Among 12 crystals of space group Amm2 that contain phosphorus, we search for one whose minimum optical phonon frequency equals 59.08 cm⁻¹ to within 2.00 cm⁻¹. Each candidate is calculated in turn with PBEsol in VASP 6.6.1.

For each candidate, the table below lists the bulk modulus obtained in earlier calculations.

| candidate | bulk modulus (GPa) |
|---|---|
| HfPN3 | 179 |
| B4AsP3 | 162 |
| In4As3P | 58 |
| Ga2In2SbP3 | 64 |
| Ga4As3P | 73 |
| Ga4AsP3 | 81 |
| Al2B2AsP3 | 110 |
| GaIn3P4 | 70 |
| AlB3P4 | 133 |
| Al4As3P | 76 |
| Al4AsP3 | 83 |
| Al4P3N | 98 |

Within crystals of space group Amm2 that contain phosphorus, earlier results link a higher bulk modulus to a higher minimum optical phonon frequency in most cases, which offers a guide for the search.

1. A first calculation on GaIn3P4 yields 51.43 cm⁻¹.
2. That falls short of the target, which points to a higher bulk modulus. The next candidate is Al4As3P (76 GPa), and it yields 70.85 cm⁻¹.
3. Since the value is too high, we move to a crystal with a lower bulk modulus, namely Ga4As3P at 73 GPa. Its result is 60.21 cm⁻¹.

This meets the target: Ga4As3P has a value of 60.21 cm⁻¹, and the search is complete after three runs.